The lattice parameter a of Si3GeO8 (C2/m) should come to 8.4889 Å, give or take 0.0040 Å. We vary the pressure and compute the lattice parameter a with PBEsol in VASP 6.6.1. Calculations exist for 0, 2, 4 and 6 GPa and for no other settings.

We start at 2 GPa. The result is 8.4623 Å. The value so far is too low. Since pressure usually shortens the lattice parameters, the next setting is 0 GPa. It gives 8.4872 Å. That is close enough to 8.4889 Å. The search stops after two runs.